### The shear modulus of crystals with the wurtzite structure: locating a crystal with a wanted value

Among 10 crystals with the wurtzite structure, the one with a shear modulus of 52 GPa is to be found, to within 5 GPa. The candidates are calculated one at a time in SIESTA with PBEsol+D3(BJ). For each candidate, the mean nearest-neighbour distance has been calculated before. The values are as follows.

```
candidate	mean nearest-neighbour distance (Å)
GaAs	2.4427
CdTe	2.7831
InP	2.5357
GeC	1.9737
InAs	2.6258
HgTe	2.7976
SiC	1.8822
GaP	2.3473
GaN	1.9425
ZnTe	2.6232
```

From earlier results it is known that, for crystals with the wurtzite structure, the shear modulus is mostly lower when the mean nearest-neighbour distance is larger. This rule, which is limited to crystals with the wurtzite structure, is followed here.

First, ZnTe is calculated, and a value of 20 GPa is found. The value is too low. The next candidate is therefore GaAs, whose mean nearest-neighbour distance of 2.4427 Å is smaller, and 42 GPa is found for it. A straight line through the last two results puts the target at a mean nearest-neighbour distance of about 2.3607 Å. Of the remaining candidates, GaP comes nearest, with 2.3473 Å, and gives 51 GPa. The target, 52 GPa, is met within the tolerance, so the search ends with this crystal after three runs.